Which of 17 crystals that contain potassium has a formation energy of -1.63 eV/atom, within 0.06 eV/atom? The candidates were calculated one at a time with PBE in VASP 6.6.1 to answer this. Earlier calculations give the volume per atom of every candidate, and these values are collected in the following table.

<table>
<tr><th>candidate</th><th>structure</th><th>volume per atom (Å³)</th></tr>
<tr><td>KHgSb</td><td>P6_3/mmc</td><td>36.4</td></tr>
<tr><td>K6NaCrAs4</td><td>Pmn2_1</td><td>32.0</td></tr>
<tr><td>KYS2</td><td>R-3m</td><td>26.2</td></tr>
<tr><td>K5I2N</td><td>P4/mmm</td><td>38.3</td></tr>
<tr><td>RbK3Pd6Te8</td><td>C2</td><td>31.8</td></tr>
<tr><td>KNaSb2O6</td><td>R3</td><td>15.3</td></tr>
<tr><td>CsKAu2</td><td>P4/mmm</td><td>36.6</td></tr>
<tr><td>KNa2Nb3O9</td><td>P3m1</td><td>12.9</td></tr>
<tr><td>K8Se3S</td><td>Pm-3m</td><td>37.8</td></tr>
<tr><td>KLiBr2</td><td>P4/mmm</td><td>27.4</td></tr>
<tr><td>KAgIBr</td><td>R3m</td><td>33.8</td></tr>
<tr><td>K2FeCoSe4</td><td>C2</td><td>27.4</td></tr>
<tr><td>KNi2S2</td><td>I4/mmm</td><td>18.4</td></tr>
<tr><td>K2PbPBr</td><td>Cmmm</td><td>36.9</td></tr>
<tr><td>KZn4PO3</td><td>P-6m2</td><td>16.3</td></tr>
<tr><td>KInPd</td><td>half-Heusler</td><td>29.1</td></tr>
<tr><td>KSbSe2</td><td>P2/c</td><td>34.6</td></tr>
</table>

Since earlier results for crystals that contain potassium mostly pair a larger volume per atom with a higher formation energy, candidates were chosen with this in mind.

The first calculation, for KHgSb, gives a formation energy of -0.37 eV/atom.

To bring the value down, the search moves to a smaller volume per atom and takes KNi2S2 (18.4 Å³), which gives -0.61 eV/atom.

Since the result lies above the target, the next candidate has a smaller volume per atom. It is KNa2Nb3O9, at 12.9 Å³, and it gives -2.54 eV/atom.

A linear estimate based on the last two results suggests a volume per atom of about 15.5 Å³. The nearest remaining candidate is KNaSb2O6, at 15.3 Å³, with a result of -1.63 eV/atom.

That matches -1.63 eV/atom within the tolerance, so this crystal is the one being looked for.